The question considered here is which biaxial strain in the (10-10) plane gives Y2O3 (P-3m1) a minimum optical phonon frequency of 142.22 cm⁻¹, to within 0.40 cm⁻¹. It is answered with PBEsol calculations carried out in VASP. The set of settings at which calculations were possible is limited to -2, -1, 0, +1 and +2 %.

The starting point is 0 %, for which the calculation returns 140.09 cm⁻¹. Being too low, the first value calls for a second run, since the appropriate direction cannot be inferred from one result. At +1 %, the value is 137.51 cm⁻¹. Drawing a straight line through the two most recent results suggests about -0.8 %. The run is therefore made at -1 %, the nearest available setting, and yields 142.24 cm⁻¹. Since this agrees with the target of 142.22 cm⁻¹ to within the tolerance, the search concludes after three runs.